# Which strain along [11-20] under uniaxial stress gives SiGe9 (R3m) the volume per atom we want

What strain along [11-20] under uniaxial stress puts the volume per atom of SiGe9 (R3m) at 21.75 Å³? Within 0.03 Å³ is good enough. We try settings one by one with LDA in Quantum ESPRESSO 7.5. The choices are -2, -1, 0, +1 and +2 %. Those are the only settings we can run.

Start with 0 %. It comes out at 21.88 Å³. The last value was too high. We know stretching a crystal usually gives it more volume. That tells us the side to search. -1 % is next, and it gives 21.75 Å³. Close enough to 21.75 Å³. We can stop.